# Which pressure gives Sb (bcc) the wanted mean nearest-neighbour distance

For Sb (bcc), the pressure is varied until the mean nearest-neighbour distance reaches 3.2062 Å, within 0.0030 Å. Each value comes from HSE06 in VASP. Only the settings 0, 1, 2 and 4 GPa are available for runs.

At 4 GPa, the calculation gives 3.1828 Å. The value so far is too low. Since pressure usually brings the atoms closer together, the next setting is 2 GPa, which gives 3.2075 Å.

That meets the target of 3.2062 Å: at 2 GPa, the result is 3.2075 Å, after two runs. Exactly 3.2062 Å would need about 2.11 GPa, interpolated from the runs.